**Screening crystals that contain scandium for a given effective hole mass**

Question: which of 9 crystals that contain scandium has an effective hole mass of 0.69 mₑ, within 0.02 mₑ? The effective hole mass is calculated with PBEsol in VASP 6.6.1, one candidate at a time.

Minimum direct gap for each candidate, from earlier calculations:

```
candidate	structure	minimum direct gap (eV)
YScInN3	I4mm	0.574
YSc2AlN4	I-4m2	0.303
Na2ScInF6	Fm-3m	2.408
ScCu3S3	R-3	1.117
Sc2SnO5	Cmcm	3.682
Y3Sc2In3N8	Cm	1.143
Sc2AlGaN4	R3m	1.367
Sc2AlN3	Immm	1.507
ScAl2InN4	R3m	2.368
```

Earlier results for crystals that contain scandium show that a larger minimum direct gap mostly goes with a larger effective hole mass. This guides the choice.

1. Run 1 is Sc2SnO5. Its effective hole mass comes out as 1.57 mₑ.
2. Too high, so the search moves to a smaller minimum direct gap. Sc2AlGaN4 has 1.367 eV and gives 0.64 mₑ.
3. A straight line through the last two results puts the target at a minimum direct gap of about 1.491 eV. Of the candidates left, Sc2AlN3 comes nearest, with 1.507 eV. It gives 0.39 mₑ.
4. The rule of thumb fails for Sc2AlN3. Its result lies further from the target. Other things than the minimum direct gap matter too. Search continues. To bring the value up, the next candidate has a larger minimum direct gap: ScAl2InN4 (2.368 eV). The result is 0.69 mₑ.

This crystal meets the target. Done.